**Finding the biaxial strain in the (0001) plane that gives SiSn (P-6m2) a chosen bulk modulus**

At what biaxial strain in the (0001) plane does the bulk modulus of SiSn (P-6m2) reach 72 GPa, to within 1 GPa? We answer this with calculations using PBEsol in Quantum ESPRESSO. We can carry out runs at -2.4, -1.6, -0.8 and 0 % and at no other settings.

The first run, at 0 %, gives 61 GPa.

An extreme setting was used first, and it produced a value below what we want. The search can only go one way from there. The next run, with −0.8 %, gives 65 GPa.

The last two points, joined by a straight line, reach the target at about −2.20 %. At −2.4 %, the nearest setting, the result is 72 GPa.

This is within the tolerance, and the search ends here after three runs.